**Biaxial strain in the (010) plane as a control on the mean nearest-neighbour distance of Ni4SiGe3 (Pm)**

We ask at which biaxial strain in the (010) plane the mean nearest-neighbour distance of Ni4SiGe3 (Pm) reaches 2.3548 Å, within 0.0008 Å, and answer this with PBE calculations in CP2K 2026.2. No settings other than 0, +1, +2 and +3 % were considered in the runs.

Starting at +1 %, the result is 2.3509 Å. The current value is too low, and the physics offers a clear guide here: stretching a crystal usually moves its atoms apart. Following this, the search turns to +3 %, where the value is 2.3598 Å. Fitting a straight line to the last two results gives an estimate of about +1.9 %. The nearest available choice is +2 %, where the calculation returns 2.3544 Å. The value falls within the tolerance, and the search stops here, having used three runs.